### Finding the pressure that gives Mg (hcp) the wanted elastic constant C11

Question: which pressure brings the elastic constant C11 of Mg (hcp) to 69.3 GPa, within 0.6 GPa? We use PET-OMAD-S calculations in UPET to find out. Pick the setting from this list: 0, 0.5, 1 and 2 GPa. Other values cannot be run.

First we calculate at 2 GPa. This gives 75.0 GPa. The first run used the setting at one end of the range, and its value is too high. Only settings on one side are left. The next run uses 0.5 GPa. It gives 66.0 GPa.

A straight line through the last two points crosses the target near 1.05 GPa. The closest setting we can run is 1 GPa. It gives 69.0 GPa. This lies within the tolerance. The search took three runs.